# Identifying a crystal with a prescribed minimum direct gap among crystals that contain germanium

To find a crystal among 9 crystals that contain germanium whose minimum direct gap equals 3.4 eV within 0.1 eV, we calculated the minimum direct gap candidate by candidate using r2SCAN in VASP.

For all candidates, the mean atomic mass is available in advance and is summarized below.

```
candidate                  mean atomic mass (u)
Cd2Ag4GeSnS8 (Pm)                          69.0
ZnCdSiGeO6 (R3)                            37.4
GeSnO3 (cubic perovskite)                  47.9
Hf2Zn2GeO8 (C2/m)                          53.0
Ba2CdGe2O7 (P-42_1m)                       53.7
MgGeAs2 (Pna2_1)                           61.7
SiGe3 (P2_1/m)                             61.5
SiGe2SnO8 (Imm2)                           35.0
InCuGeSe4 (I-4)                            81.0
```

Earlier results for crystals that contain germanium link a higher mean atomic mass to a smaller minimum direct gap in most cases, and this tendency served as a guide in choosing among them.

For the first candidate, Cd2Ag4GeSnS8, we obtain a minimum direct gap of 0.9 eV. As the value lies below the target, the search continued with ZnCdSiGeO6, which has a lower mean atomic mass of 37.4 u and gives 3.4 eV. This result, 3.4 eV for ZnCdSiGeO6, meets the target of 3.4 eV after two runs.